Calculations with PET-OMAD-S (UPET) are used to find the biaxial strain in the (001) plane that brings the in-plane stress of HfO2 (Pca2_1) to 3.903 GPa, within 0.700 GPa. Calculations are available only at the following settings: -1.5, -0.75, +0.75 and +1.5 %.

The first setting, -1.5 %, yields -7.493 GPa.

It is known that more stretching needs more tensile stress. As the value so far is too low, the search moves to +0.75 %, which gives 3.446 GPa.

With this result inside the tolerance, the search concludes after two runs.